**Finding the pressure at which V2O5 (I4/mmm) reaches a given volume per atom**

We want to find the pressure that brings the volume per atom of V2O5 (I4/mmm) to 15.205 Å³, with a tolerance of 0.050 Å³, using r2SCAN calculations in VASP 6.6.1. Runs are available only at 0, 2.5, 5 and 10 GPa, and no intermediate settings may be used.

Our first run is made at 10 GPa, and it gives 14.265 Å³. At this stage the value is too low. It is known that pressure lowers the volume per atom, and so the setting 2.5 GPa should bring the value closer to the target. The run gives 14.978 Å³. From a linear estimate through the last two runs, the target should lie near 0.1 GPa. The closest setting on offer is 0 GPa, which gives 15.240 Å³. Since this is close enough to the target of 15.205 Å³, no further runs are needed.